A search among sheets that contain tellurium for a prescribed minimum direct gap

Which of 13 sheets that contain tellurium has a minimum direct gap of 0.532 eV, to within 0.040 eV? To answer this, candidates are calculated one after another with PBE+D3(BJ) in GPAW 26.7.0. For each candidate, the mean nearest-neighbour distance is available from earlier calculations. The values are as follows.

| candidate | form | mean nearest-neighbour distance (Å) |
|---|---|---|
| ScBiTeSe2 | turned 180°, Te over Sc | 2.826 |
| SbAsTe2S | 3 layers | 2.825 |
| Ga2In4TeSe5 | single layer | 2.598 |
| Bi4AsTe4Cl | single layer | 3.019 |
| Mo3TeSe4S | 2 layers | 2.504 |
| WTeSe | parallel, Te over Se | 2.603 |
| InTeI | 2 layers | 2.771 |
| Bi2TeSe2 | parallel, Se over Se | 2.939 |
| Ga2Te2ICl | 4 layers | 2.485 |
| ScSbTeSe2 | single layer | 2.800 |
| ScInTe2S | single layer | 2.751 |
| Ga4TeSe2S | single layer | 2.462 |
| AsPTeSe2 | single layer | 2.509 |

In earlier results for sheets that contain tellurium, the crystals with a larger mean nearest-neighbour distance mostly have a smaller minimum direct gap. The search makes use of this. Ga2In4TeSe5 is calculated first. Its minimum direct gap is 1.143 eV. As the result exceeds the target, the next candidate should have a larger mean nearest-neighbour distance. ScBiTeSe2, at 2.826 Å, is chosen and yields 0.379 eV. Drawing a straight line through the two most recent results, one expects the target at a mean nearest-neighbour distance of roughly 2.780 Å. Among those left, InTeI (2.771 Å) is nearest, and its result is 1.842 eV. The last two results, joined by a straight line, point to a mean nearest-neighbour distance of about 2.820 Å. Calculation for the nearest remaining candidate, SbAsTe2S with 2.825 Å, returns 0.564 eV. It is thus the crystal that was sought, and the search ends here.